At which share of Si replaced by C does Si (C2/m) reach a mean nearest-neighbour distance of 1.7942 Å, within 0.0400 Å? We answer that by running Tersoff calculations in LAMMPS. Keep in mind that the choices are 0, 12.5, 50, 75 and 100 %. We can't do a run at any other setting.

First try: 75 %, which gives 1.6417 Å.
That's too low, and from one run we can't tell which way to go, so we try 12.5 %. It gives 2.1316 Å.
A linear estimate based on the last two runs says about 56 %. The nearest setting we have is 50 %, giving 1.7804 Å.
That lands inside the tolerance around the target of 1.7942 Å, so we stop.

Putting all of those runs in one place, in order, gives the following table.

```
share replaced (%),mean nearest-neighbour distance (Å)
75,1.6417
12.5,2.1316
50,1.7804
```